**Finding the strain along [1-100] under uniaxial stress at which ReMoSeS3 (P3m1) reaches a target density of states near the Fermi level**

In this protocol the strain along [1-100] under uniaxial stress is varied until the density of states near the Fermi level of ReMoSeS3 (P3m1), calculated with PBE+D3(BJ) in VASP, matches 0.349 states/eV per atom within 0.007 states/eV per atom. Runs are available at -3, -1.5, 0, +1.5 and +3 % and at no other setting.

We begin at 0 %, where the calculation yields 0.414 states/eV per atom.

Because the value is too high and the direction of the change is not yet known, a second calculation is carried out at +3 %, giving 0.499 states/eV per atom.

The direction of the last step proved wrong, so a run on the other side, at -1.5 %, follows. It gives 0.385 states/eV per atom.

The linear estimate from the last two runs places the target at roughly -2.9 %, so the next run is made at -3 %, the nearest setting available. It gives 0.353 states/eV per atom.

That is close enough to the target, so the search stops at this point, having taken four runs.